Here we search for the strain along [100] under uniaxial stress that gives B3PN2 (Imm2) a density of 3.233 g/cm³, to within 0.004 g/cm³. The calculations are done with r2SCAN, using VASP 6.6.1. The settings available to us are limited to -1.6, -0.8, 0, +0.8 and +1.6 %, so the search has to stay within these values.

The search starts at 0 %, where the result is 3.276 g/cm³.

The value so far is too high. We know that stretching a crystal usually lowers its density, so the next setting should lie on the side this points to. We try +1.6 %, which gives 3.235 g/cm³. We have reached 3.233 g/cm³ within the tolerance, and the search ends here.